### AlGa2P3 (Imm2): finding the right share of Ga replaced by In for a target mean nearest-neighbour distance

Take AlGa2P3 (Imm2). Which share of Ga replaced by In gives it a mean nearest-neighbour distance of 2.3854 Å, to within 0.0030 Å? We'll find out by running PET-OMAD-S in UPET. We can't pick any setting we like. We can run at 0, 25, 50, 75 and 100 %, and only there.

At 0 %, the result is 2.3568 Å. That's our starting point.
Too low at the extreme setting. So we can drop that end and look only the other way. 50 % is next. The result is 2.3862 Å.
So the answer is 50 %, with 2.3862 Å. We needed two runs to get there.